The question is at which pressure the volume per atom of BaHfAl2O6 (P4/mmm) reaches 10.203 Å³, within 0.020 Å³. Calculations with revTPSS in VASP answer it. Runs are available only at 0, 2.5, 5 and 7.5 GPa.

At 0 GPa, the first run gives 10.441 Å³. The next run uses 5 GPa and gives 10.198 Å³. This choice follows from the last result, which was too high, and from the fact that pressure lowers the volume per atom. This lies close enough to the target of 10.203 Å³. The search stops after two runs.